Target: a lattice parameter c of 17.89 Å ± 0.03 Å for H11C19 (P2_1/c), by adjusting the pressure. Calculations: rVV10, VASP 6.6.1. Runs are only possible at the settings 0, 0.5, 1 and 2 GPa.

Starting at 2 GPa, the result is 17.65 Å. The current result is too low, and pressure usually shortens the lattice parameters. The search therefore moves to 1 GPa and obtains 17.89 Å. That is close enough to the target of 17.89 Å, and no further runs are needed.